## Tuning the minimum direct gap of Ge4PbO9 (C2) by strain along [100] under uniaxial stress

The aim is to find the strain along [100] under uniaxial stress that brings the minimum direct gap of Ge4PbO9 (C2) to 5.407 eV, to within 0.004 eV. Calculations use HSE06 in VASP 6.6.1. The structures had been relaxed beforehand with r2SCAN. The available settings are 0, +1.2, +2.4 and +3.6 %, and runs are limited to these.

At 0 %, the first result is 5.432 eV. Since the opening run used a limiting setting and its value was too high, only one side is left to try. Running +2.4 % next gives 5.379 eV.

Drawing a straight line through the last two points puts the target near +1.1 %. We run the closest available setting, +1.2 %, and get 5.407 eV. Since this falls within the tolerance, no further run is needed.